Calculations with PBEsol in VASP were used to locate the pressure at which the density of Ga3In2As3P2 (Imm2) came to 5.16 g/cm³, within 0.01 g/cm³. Only the settings 0, 1, 2 and 4 GPa were available for the calculations.

The starting point was 0 GPa, with a result of 5.08 g/cm³. Because pressure raises the density and the last result was too low, the search proceeded to 2 GPa. This run gave 5.23 g/cm³. Drawing a straight line through the last two points gave an estimate of about 1.1 GPa. The nearest available setting was 1 GPa, which gave 5.16 g/cm³. The result was accordingly accepted as matching the target of 5.16 g/cm³, and the search was stopped.

All runs described above are listed below in the order in which they were carried out.

```
pressure (GPa)  density (g/cm³)
0                          5.08
2                          5.23
1                          5.16
```